BaSrHf2O6 (P4/mmm): finding the shear strain between [100] and [001] that gives a target minimum direct gap

This section finds the shear strain between [100] and [001] that gives BaSrHf2O6 (P4/mmm) a minimum direct gap of 3.65 eV, within 0.01 eV. All runs used PBEsol as implemented in VASP 6.6.1. Only 0, +1.5, +3 and +4.5 % are available as settings for the runs.

Starting at 0 %, we obtain 3.84 eV. The first run, at one end of the range of settings, gave a value above the target. All remaining settings lay on one side of it. We therefore ran +3 % next, which gave 3.65 eV. This lies within the tolerance, which ends the search after two runs.